What we want is the pressure at which LiCuS (half-Heusler) has a minimum optical phonon frequency of 194 cm⁻¹, give or take 3 cm⁻¹. To find it, we run PBEsol calculations in VASP 6.6.1. The runs available to us cover 0, 4, 8 and 12 GPa, and nothing in between.

Our first run is at 0 GPa, and it returns 168 cm⁻¹. Because the first run used an extreme setting and undershot, every remaining candidate lies on the same side. Next up is 4 GPa, and it comes out at 193 cm⁻¹. Here the result is inside the tolerance, and the search is done after two runs.